The search for a specified surface energy among films that contain manganese

Among 11 films that contain manganese, we seek one with a surface energy of 1.71 J/m² (within 0.06 J/m²). Candidates are calculated singly, with PET-OMat-S in UPET 0.3.1, until one meets this. Previous calculations provide the mean nearest-neighbour distance of each candidate, and the table below gathers them together.

```json
[
  {"candidate": "MnCdTe2(11-20)", "crystal structure": "P-3m1", "film": "4.2 Å", "mean nearest-neighbour distance (Å)": 2.8633},
  {"candidate": "MnNi4(110)", "crystal structure": "I4/mmm", "film": "5.1 Å", "mean nearest-neighbour distance (Å)": 2.4595},
  {"candidate": "Mn2WSn(110)", "crystal structure": "Heusler", "film": "6.5 Å", "mean nearest-neighbour distance (Å)": 2.6048},
  {"candidate": "MnGaCo2(110)", "crystal structure": "Heusler", "film": "8.1 Å", "mean nearest-neighbour distance (Å)": 2.4359},
  {"candidate": "Mn2PtRuP2(100)", "crystal structure": "Pmn2_1", "film": "3.6 Å", "mean nearest-neighbour distance (Å)": 2.4323},
  {"candidate": "YMn2GeC(100)", "crystal structure": "Cmcm", "film": "3.7 Å", "mean nearest-neighbour distance (Å)": 2.0747},
  {"candidate": "MnFe3(010)", "crystal structure": "Cmmm", "film": "3.9 Å", "mean nearest-neighbour distance (Å)": 2.3886},
  {"candidate": "MnRh2Sn(110)", "crystal structure": "Heusler", "film": "4.4 Å", "mean nearest-neighbour distance (Å)": 2.6277},
  {"candidate": "Ba2TiMnSb4(100)", "crystal structure": "I-4m2", "film": "11.1 Å", "mean nearest-neighbour distance (Å)": 2.9764},
  {"candidate": "MnZn3(0001)", "crystal structure": "P6_3/mmc", "film": "4.3 Å", "mean nearest-neighbour distance (Å)": 2.6187},
  {"candidate": "MnZn2Au(110)", "crystal structure": "P4/mmm", "film": "3.9 Å", "mean nearest-neighbour distance (Å)": 2.6847}
]
```

For films that contain manganese, previous results indicate that the surface energy is mostly lower where the mean nearest-neighbour distance is larger. The search makes use of this when choosing the next crystal.

We start with MnFe3(010). Its surface energy is 2.49 J/m². Since the value exceeds the target, the next candidate should have a larger mean nearest-neighbour distance. This is MnRh2Sn(110), at 2.6277 Å, which yields 1.41 J/m². From the last two results, a straight line suggests a mean nearest-neighbour distance of about 2.5613 Å. The remaining candidate closest to this is Mn2WSn(110) (2.6048 Å), giving 1.71 J/m². That matches the target, 1.71 J/m², and the search ends here.